**Selection from crystals that contain aluminium by Drude plasma energy**

The task is to find, among 11 crystals that contain aluminium, a crystal with a Drude plasma energy of 5.46 eV, within 0.20 eV. Candidates are calculated one at a time with r2SCAN in the unnamed plane-wave code.

Earlier calculations give the following values of Fermi velocity for the candidates.

```
candidate	mean Fermi velocity (×10⁵ m/s)
TiTaAl2 (Pmmm)	4.65
ScAl (CsCl type)	5.03
AlCu3 (P4/mmm)	10.44
Al2Mo (P4/mmm)	4.43
Hf2AlC (R-3m)	6.05
Ti2AlMo (Heusler)	3.31
TiAl (P4/mmm)	4.10
Al2PtIr (Heusler)	5.35
Ti2AlRu (P3m1)	2.87
ZrAlCu2 (Heusler)	7.71
AlP2 (P6/mmm)	12.65
```

The choice of candidates follows a trend seen in earlier results for crystals that contain aluminium, where a higher Fermi velocity mostly goes with a higher Drude plasma energy.

1. The search starts with Ti2AlRu, which gives 3.74 eV.
2. Since the value falls short of the target, a crystal with a higher Fermi velocity is chosen next. This is ScAl, at 5.03 ×10⁵ m/s, which gives 3.65 eV.
3. Against the rule of thumb, ScAl moved the result away from the target. The Fermi velocity is therefore not the only factor, and the search goes on. With the result too low, the search turns to a higher Fermi velocity. ZrAlCu2, with 7.71 ×10⁵ m/s, gives 5.48 eV.

ZrAlCu2 meets the target with 5.48 eV, after three runs.